At which strain along [110] under uniaxial stress does the Fermi velocity of Pt2Si (I4/mmm) come to 10.5 ×10⁵ m/s, within 0.1 ×10⁵ m/s? This is determined with rSCAN in VASP. Prior to these calculations, the structures had been relaxed with r2SCAN. No settings other than -2, -1, 0, +1 and +2 % were considered in the runs.

The first calculation, at 0 %, results in 11.1 ×10⁵ m/s. With the value too high and only one run available, the direction is unknown. A second run is therefore made at -1 %, giving 11.5 ×10⁵ m/s. The direction was wrong, so the setting is changed to +1 %, on the opposite side. At +1 %, 10.5 ×10⁵ m/s is obtained. This is within the tolerance, and the search is ended.